Among 11 crystals of three elements, we want one whose minimum direct gap comes to 0.54 eV, within 0.08 eV. The calculations use LDA (VWN) in FLEUR MaX-R8.1, one candidate at a time. The crystal structures themselves come from an earlier relaxation with PBEsol, a separate method.

The table below lists the mean atomic mass of each candidate, which we already know.

```
candidate          mean atomic mass (u)
LiBC (P6_3/mmc)                     9.9
Si3Ge4Sn (P-43m)                   61.7
Zn3CdO4 (P-43m)                    46.6
BaTiO3 (P4mm)                      46.6
InTlS2 (R-3m)                      95.8
Li5BrCl4 (I4/mmm)                  25.6
AlInAs2 (P-4m2)                    72.9
TiGeO4 (Cmmm)                      30.7
ZnCd5Se6 (R3)                      91.8
InAlN2 (R-3m)                      42.5
In6TeO12 (R-3)                     53.1
```

Earlier results for crystals of three elements show that those with a higher mean atomic mass mostly have a smaller minimum direct gap. We use this to guide our choice.

First we calculate Li5BrCl4 and get a minimum direct gap of 5.76 eV.

That is too high, so next we try a crystal with a higher mean atomic mass: ZnCd5Se6, whose mean atomic mass is 91.8 u. It gives 0.45 eV.

The value is below the target. We move to a lower mean atomic mass and pick AlInAs2, with 72.9 u, which gives 0.51 eV.

This crystal meets the target of 0.54 eV, so no more candidates need to be checked. In total the search took three runs.